**Selection by maximum zone-centre phonon frequency without LO shift among crystals that contain antimony**

Of 12 crystals that contain antimony, the one whose maximum zone-centre phonon frequency without LO shift equals 184.5 cm⁻¹ to within 10.0 cm⁻¹ is to be identified. Calculations are done singly, with PBEsol using GPAW. For each candidate, the bulk modulus is available from earlier work and is summarised here.

| candidate | bulk modulus (GPa) |
|---|---|
| NaHgSb (P6_3/mmc) | 27.38 |
| KNa2Sb (Heusler) | 20.62 |
| Al3BSb2As2 (Amm2) | 66.70 |
| K2NbSbO6 (Fm-3m) | 176.42 |
| CaLiSb (P4/nmm) | 39.21 |
| ScSb (rock salt) | 73.12 |
| AlGaSbAs (I2_12_12_1) | 61.97 |
| Bi3Sb (Pm) | 38.57 |
| Al2InSbP2 (I-4m2) | 67.60 |
| Rb2Ca2SbAs (P4mm) | 20.67 |
| Al2SbAs (P3m1) | 61.14 |
| KAg2Sb (Heusler) | 49.16 |

For crystals that contain antimony, previous results indicate that the maximum zone-centre phonon frequency without LO shift is mostly higher when the bulk modulus is higher. This is used to order the candidates.

Starting with Al2InSbP2, the result was 396.1 cm⁻¹. The value lies above the target. The next calculation was for NaHgSb, which has a lower bulk modulus (27.38 GPa), and the result was 150.9 cm⁻¹. Drawing a straight line through the previous two results pointed to a bulk modulus of about 32.89 GPa. Among those left, Bi3Sb (38.57 GPa) was closest. Its result was 118.9 cm⁻¹. The rule of thumb did not hold for Bi3Sb, whose result lies further from the target. The bulk modulus alone is not decisive, so the search proceeds. As the value is too low, the search moved to a higher bulk modulus, choosing KAg2Sb (49.16 GPa). The calculation gave 183.8 cm⁻¹. The result matches the target of 184.5 cm⁻¹, so this is the crystal that was looked for. The search took four runs.